The aim was to find the share of P replaced by Sb at which the lattice parameter a of Al3In3As2P4 (Cm) reached 15.2804 Å, within 0.0600 Å. Each run was a PBEsol calculation in VASP. The settings open to the runs were limited to 0, 25, 50, 75 and 100 %.

A first run was made at 100 %, giving 16.2309 Å. Because the first run had already used an extreme setting and its value was too high, the search could only move in one direction. The next run used 50 %, which gave 15.7155 Å. A linear estimate from the last two runs put the target at about 8 %, so the next run was at 0 %, the closest setting available. It gave 15.0310 Å. A straight line through the last two runs reached the target at about 18 %. The nearest available setting was 25 %, which gave 15.3034 Å. Since this lay within the tolerance, the search was complete.